The task is to find the strain along [1-100] under uniaxial stress at which AlGaInSb3 (P3m1) has a transverse strain of -0.25 %. A deviation of 0.05 % is allowed. Each run uses PBE in SIESTA. Settings in between cannot be run. The allowed settings are -2, -1, +1 and +2 %.

The first setting tried is -2 %. It yields 0.53 %. Our value is too high. It is known that a crystal that is stretched in one direction usually shrinks across it. This points to +1 % as the next setting. With +1 %, the value is -0.28 %.

The result agrees with -0.25 % within the tolerance. The search ends after two runs. An interpolation between the runs puts exactly -0.25 % at about +0.89 %.